**Search among crystals that contain gallium for a target formation energy**

Goal: among 12 crystals that contain gallium, a crystal with a formation energy of -0.30 eV/atom (within 0.05 eV/atom). Each candidate was run singly with PBE in VASP 6.6.1. For each candidate the volume per atom had been calculated before. The table gives these values.

\begin{tabular}{lr}
\hline
candidate & volume per atom (Å³) \\
\hline
Mg2Al3GaO8 (C2/m) & 9.8 \\
Ga3Ni5 (Cmmm) & 12.0 \\
Al6Ga2SbP7 (Cm) & 21.9 \\
Ga2SbAs3 (Imm2) & 26.0 \\
Sc3GaN4 (P-6m2) & 13.1 \\
Ga4In2Sb4AsP (Pm) & 29.2 \\
Al3Ga2SbAs2P2 (Cm) & 23.6 \\
Er4Ga16Co3 (P4/mmm) & 17.4 \\
Pr3Ga10Ni (Pmmm) & 20.3 \\
Ga2Au (I4/mcm) & 18.6 \\
Ga2FeTe4 (P-42m) & 31.1 \\
ScGaN2 (Pmmn) & 10.7 \\
\hline
\end{tabular}

For crystals that contain gallium, earlier results showed volume per atom and formation energy rising together: where the volume per atom was larger, the formation energy was mostly higher as well. The candidates were chosen accordingly.

The first crystal calculated was Al6Ga2SbP7, with a result of -0.48 eV/atom. Result too low. Moved to a larger volume per atom with Al3Ga2SbAs2P2 (23.6 Å³): -0.39 eV/atom. From a straight line through the last two points, the target lay at a volume per atom of about 25.3 Å³. Ga2SbAs3, at 26.0 Å³, was the closest match left, and it gave -0.06 eV/atom. Stopped the search after three runs. The results and the search rule placed the volume per atom of the wanted crystal between 23.6 Å³ and 26.0 Å³. No remaining candidate had a volume per atom in that range. The closest was Al3Ga2SbAs2P2, with -0.39 eV/atom.